One candidate at a time, PBE calculations in the unnamed code give the Fermi velocity of 15 crystals that contain lanthanum until one reaches 6.2 ×10⁵ m/s, within 0.2 ×10⁵ m/s.

Known from earlier calculations, the mean nearest-neighbour distance values of the candidates are as follows.

| candidate | structure | mean nearest-neighbour distance (Å) |
|---|---|---|
| LaS | rock salt | 2.9411 |
| LaB2 | I4/mmm | 1.9341 |
| LaMg | CsCl type | 3.4353 |
| LaC2 | I4/mmm | 1.7432 |
| LaY | P3m1 | 3.5988 |
| LaZnGaPt | R3m | 2.7271 |
| LaI | NiAs type | 3.3415 |
| LaZnPt2 | P4/mmm | 2.8447 |
| La3Ga | Cu3Au type | 3.4972 |
| LaHg2 | P6/mmm | 3.1070 |
| La3Tl | Cu3Au type | 3.5946 |
| LaPd3 | Cu3Au type | 2.9914 |
| La3In | Cu3Au type | 3.5908 |
| La3Al | Cu3Au type | 3.5245 |
| LaErAsP | R3m | 2.9250 |

Among crystals that contain lanthanum, those with a larger mean nearest-neighbour distance mostly have a lower Fermi velocity, according to earlier results. The choice follows that.

The first candidate is LaI. Its Fermi velocity comes out as 3.5 ×10⁵ m/s.

The last result is below the target, so the search moves to a smaller mean nearest-neighbour distance. LaZnPt2, with 2.8447 Å, gives 6.2 ×10⁵ m/s.

This is the crystal that was looked for.